We calculate the in-plane stress of VW2CN2 (Cm) with PBEsol in Quantum ESPRESSO at several values of the biaxial strain in the (010) plane, and stop when it reaches 13.26 GPa within 3.00 GPa. We restrict the search to -3, -1.5, +1.5 and +3 %, since the setup allows runs at these settings only.

The first run, at +3 %, gives 24.59 GPa. The current value is too high, and more stretching needs more tensile stress. The next run therefore uses −1.5 % and returns −14.42 GPa. By a linear estimate, the target lies at about +1.7 %. The run at +1.5 %, the nearest available setting, gives 13.03 GPa. This falls within the tolerance, which completes the search in three runs.